### Pressure needed to reach a target density in CaY2CrO6 (R-3)

We look for the pressure at which the density of CaY2CrO6 (R-3) equals 5.318 g/cm³, allowing a tolerance of 0.020 g/cm³. The answer comes from calculations with PBEsol in GPAW 26.7.0. The runs were limited to 0, 4, 8 and 12 GPa, and any answer has to be chosen from among these settings.

A first calculation at 0 GPa yields 4.880 g/cm³. The value so far is too low. Since pressure raises the density, the next setting to try is 8 GPa, which gives 5.186 g/cm³. The last two results, joined by a straight line, reach the target at about 11.5 GPa. Taking the nearest available setting, 12 GPa, gives 5.320 g/cm³. That result is close enough to the target of 5.318 g/cm³, and no further runs are needed.